This protocol describes a search for the biaxial strain in the (001) plane at which the band gap of SrTe (rock salt) equals 1.656 eV within 0.010 eV. All runs use PBEsol in VASP. For this question, only the settings -1.5, 0, +1.5 and +3 % are open to us in the runs.

The starting point is 0 %, with a result of 1.550 eV. The result lies below the target. Since one run gives no direction, we probe at +1.5 % and get 1.603 eV. Drawing a straight line through the last two results, we expect the target near +3.0 %. The closest setting we can use is +3 %. It gives 1.655 eV. Since this value is within the tolerance, we stop here, after three runs.